Searching crystals that contain hafnium for a crystal with a wanted effective hole mass

We search 8 crystals that contain hafnium for one with an effective hole mass of 1.8 mₑ (to within 0.1 mₑ), calculating candidates one by one with r2SCAN+rVV10 in VASP 6.6.1. The crystal structures were relaxed beforehand with PBEsol.

From earlier calculations, the candidates have the following values of band gap.

| candidate | structure | band gap (eV) |
|---|---|---|
| Hf3TiO8 | Immm | 3.01 |
| Hf2SnPb3O9 | P4mm | 2.79 |
| Hf3Ge3N8 | C2 | 2.13 |
| BaHfBi2O6 | R32 | 0.90 |
| Zr2HfSiO8 | Pmm2 | 2.42 |
| HfSn3O8 | Immm | 2.35 |
| Hf3GeO8 | Immm | 2.82 |
| Hf3SnO8 | Immm | 3.33 |

For crystals that contain hafnium, earlier results suggest that the effective hole mass is mostly larger where the band gap is larger, and the search follows this trend. We start with BaHfBi2O6, which gives 0.5 mₑ. The result is below the target. Next is Hf2SnPb3O9, with a larger band gap of 2.79 eV, giving 0.7 mₑ. Since the value falls short, we try Hf3SnO8, whose band gap is larger at 3.33 eV. It gives 1.8 mₑ. This is the crystal we were after, which completes the search.